For NbNi3 (Pmmn), the volume per atom should reach 12.211 Å³, within 0.030 Å³. The task is to find the biaxial strain in the (010) plane at which this happens. Each run is an r2SCAN calculation in VASP 6.6.1. We were limited to runs at -1.2, 0, +1.2 and +2.4 %.

At 0 %, the first run gives 12.037 Å³. So far the result is too low. Since stretching a crystal usually gives it more volume, the next setting should be +2.4 %. The run with +2.4 % gives 12.414 Å³.

The last two runs define a straight line. This line reaches the target at roughly +1.1 %. The run at the nearest setting, +1.2 %, gives 12.220 Å³. This is within the tolerance. The search is complete.